**Search over biaxial strain in the (100) plane for a chosen density of Co2NiRuSi8 (C2/m)**

For Co2NiRuSi8 (C2/m) I look for the biaxial strain in the (100) plane that brings the density to 5.133 g/cm³, give or take 0.007 g/cm³, using PET-OMat-S in UPET. Runs are possible at -2, -1, 0, +1 and +2 % only, so I have to work with those points.

The first setting I try is +1 %. Result: 5.067 g/cm³. The value so far is too low. Since stretching a crystal usually lowers its density, I moved to 0 %, which gives 5.113 g/cm³. Right direction, too small a step. Next run at -1 %: 5.147 g/cm³. I end the search without a match. 5.133 g/cm³ lies between the results for -1 % and 0 %, which are neighbours, yet both miss by more than the tolerance. -1 % comes nearest with 5.147 g/cm³. Interpolating linearly between them, I would expect 5.133 g/cm³ at about -0.6 %.